Screening crystals of space group P1 by band gap

The search looks among 10 crystals of space group P1 for one with a band gap of 4.214 eV ± 0.100 eV. Candidates are calculated one by one with PBEsol in VASP.

The candidates and their volumes per atom, as obtained in earlier calculations, are as follows.

| candidate | volume per atom (Å³) |
|---|---|
| YSc2AlN4 | 11.527 |
| SiSeS | 23.605 |
| ZnAl6In3 | 19.844 |
| Hg4Te2SeS | 30.764 |
| Hf3Si6Ge3N16 | 12.295 |
| Cd2GeSnAsP3 | 24.290 |
| Sn2Sb2Te5 | 32.322 |
| Y2TaNbO8 | 11.729 |
| La2YScBe4O10 | 10.650 |
| Mg4Hf2SiGeN8 | 12.570 |

Among crystals of space group P1, a larger volume per atom has mostly gone with a smaller band gap in earlier results, and the search uses this as a guide. For Hg4Te2SeS, the first candidate, the band gap comes out at 0.000 eV. The result falls short of the target. Moving to a smaller volume per atom, we take La2YScBe4O10 (10.650 Å³), which gives 4.228 eV. The search therefore ends: this is the crystal sought.